At what biaxial strain in the (10-10) plane does the minimum direct gap of ZnGeO3 (R-3) come to 2.20 eV, within 0.01 eV? To answer this, we carried out PBE calculations with VASP. The setting can take only the values -1, -0.5, 0, +0.5 and +1 %, and no other values were available for the calculations.

We started at 0 %, which gives 2.25 eV. This is too high, and a single run does not show in which direction to move, so a second run was made at -1 %. It gives 2.29 eV. A straight line through the last two runs reaches the target at about +1.25 %. The nearest available setting is +1 %, which gives 2.13 eV. With the target between the values at 0 % and +1 %, the next setting is +0.5 %, between the two, giving 2.19 eV. This value is close enough to the target of 2.20 eV, and no further runs are needed.